### Locating the share of Zn replaced by Co that sets the lattice parameter a of MgZn3Cd2O6 (Cm)

Calculations with PBE in Quantum ESPRESSO were used to find the share of Zn replaced by Co at which MgZn3Cd2O6 (Cm) has a lattice parameter a of 12.205 Å, within 0.005 Å. Only the settings 0, 33.3, 66.7 and 100 % can be computed.

At 33.3 %, the first calculation gave 12.295 Å.

Since one run alone gives no direction and the value was too high, a second run followed at 100 %. It yielded 12.208 Å.

This lies within the tolerance of the target value. No further runs are needed.